Task: find the biaxial strain in the (0001) plane at which the volume per atom of ZnS (R3m) reaches 20.86 Å³, within 0.06 Å³. Each trial is a PET-MAD-S 1.6 calculation in UPET 0.3.1. Keep in mind that calculations are possible at 0, +1.5, +3 and +4.5 % only.

Starting at 0 %, the result is 19.59 Å³. So far the result is too low, and it is known that stretching a crystal usually gives it more volume. The search therefore continues with +1.5 % and obtains 20.00 Å³. Drawing a straight line through the last two results gives an estimate of about +4.6 %. We run at +4.5 %, the nearest available setting, and get 20.84 Å³. That is close enough to 20.86 Å³ to lie within the tolerance, so the search stops after three runs.